One candidate at a time, the effective hole mass of 15 crystals of three elements is calculated with RPBE+D3 in VASP until one lies within 0.02 mₑ of 0.09 mₑ.

Each candidate's band gap, known from earlier calculations, appears in the following table.

```
candidate         band gap (eV)
Al4SeS3 (P-6m2)            1.38
AlInP2 (Pmn2_1)            1.55
AlB3As4 (P-43m)            0.88
InAlN2 (Pmn2_1)            1.01
GaBP2 (P-4m2)              0.43
MgZn2O3 (I-4m2)            1.48
InAlSb2 (Pmn2_1)           0.40
Al4SeS3 (P-3m1)            1.38
Ga3AlAs4 (Amm2)            0.66
AlInAs2 (Pmn2_1)           0.61
In2SeS (Pmn2_1)            0.99
Al4SbAs3 (P3m1)            0.66
CaLiBi (P4/nmm)            0.76
Bi2SeS2 (P2/m)             0.55
Al2TeSe (R3m)              1.16
```

In earlier results for crystals of three elements, the effective hole mass is mostly larger where the band gap is larger. This is used to choose the next candidate. Starting with GaBP2, the calculation gives 0.24 mₑ. Too high. Next comes InAlSb2, whose band gap is smaller, at 0.40 eV, and its result is 0.08 mₑ. Its value matches the target of 0.09 mₑ within the tolerance, so the search ends here.